**CaCu2O3 (Pmmn): mean nearest-neighbour distance against strain along [100] under uniaxial stress**

We look for the strain along [100] under uniaxial stress that brings the mean nearest-neighbour distance of CaCu2O3 (Pmmn) to 1.9526 Å. A deviation of 0.0010 Å is allowed. The method is r2SCAN, in VASP. Runs are possible only at -3, -1.5, 0, +1.5 and +3 %.

The first run is at 0 %. It gives 1.9332 Å. Too low, and one run gives no direction. A second run follows at -3 %. It gives 1.9525 Å. This is within the tolerance. The search ends.